Using r2SCAN+D3(BJ) in VASP, we searched for the pressure at which Ga6In2Te3Se5 (P3m1) has a lattice parameter a of 3.9088 Å, within 0.0050 Å. Only 0, 0.5, 1 and 2 GPa are available as settings for the runs.

The run at 0 GPa gives 3.9445 Å. The current result is too high. Because pressure usually shortens the lattice parameters, the search moved to 0.5 GPa, which gave 3.9314 Å.

The linear estimate is 1.36 GPa. The nearest setting we can use is 1 GPa. It gives 3.9183 Å. We went further in the same direction, to 2 GPa. This gives 3.8949 Å. No setting met the tolerance. The target of 3.9088 Å lies between the results for 1 GPa and 2 GPa, which are neighbouring settings, but neither result is close enough. The closest is 1 GPa, with 3.9183 Å. A straight line between the two results reaches the target at about 1.41 GPa.

We list the runs in the table below. They appear in the order in which they were made.

| pressure (GPa) | a (Å) |
|---|---|
| 0 | 3.9445 |
| 0.5 | 3.9314 |
| 1 | 3.9183 |
| 2 | 3.8949 |